Target: film height of Hf3TiS8 (single layer) equal to 3.032 Å within 0.007 Å, varying biaxial strain in its plane. Method PBEsol, code GPAW. There are no runs outside -2, -1, 0, +1 and +2 %, so intermediate settings cannot be checked.

A first run at 0 % yields 2.962 Å.

Below the target, and one run cannot tell which way to move. At -2 %: 3.028 Å.

This meets the target within the tolerance. Total: two runs.